The question was at which pressure the volume per atom of Zr (hcp) came to 22.470 Å³, within 0.070 Å³. This was answered by PET-OMAD-S calculations in UPET. Only the settings 0, 2, 4 and 6 GPa were available for runs.

The first run, at 4 GPa, gave 21.512 Å³. Result too low. Because pressure lowers the volume per atom, the search moved to 2 GPa, which returned 21.964 Å³. The last two results, joined by a straight line, put the target near −0.2 GPa. The next run was at 0 GPa, the closest available, and gave 22.458 Å³. That met the target within the tolerance. The search was closed after three runs.

All runs described above are listed below in the order they were made.

```
pressure (GPa)  volume per atom (Å³)
4                             21.512
2                             21.964
0                             22.458
```